This section identifies a crystal among 10 crystals that contain magnesium whose volume per atom equals 19.35 Å³ within 0.30 Å³. Each candidate is calculated in turn with SevenNet-0 in SevenNet 0.13.0. The following table gives the known mean atomic mass of each candidate.

```
candidate     structure  mean atomic mass (u)
SrMgO4           P2_1/c                 29.32
MgGeSnO5           Amm2                 36.95
MgCd4O5              Cm                 55.39
Rb3NaMg4F12       Im-3m                 30.23
Mg2Cd3Te5           R3m                102.38
Li4Mg2SiGeO8         Pm                 19.07
Mg2SeS             R-3m                 39.91
Li2MgZnAg4         R-3m                 66.88
MgAl4CdO8         F-43m                 26.62
Mg3FeSi2O8       Pmc2_1                 22.35
```

For crystals that contain magnesium, a higher mean atomic mass mostly goes with a larger volume per atom in earlier results. We use this trend to choose the next candidate.

For SrMgO4, the first candidate, the calculation gives 12.37 Å³. To bring the value up, we move to Mg2SeS, which has a higher mean atomic mass (39.91 u). Its result is 19.41 Å³. The crystal thus meets the target of 19.35 Å³, and no further candidate is needed.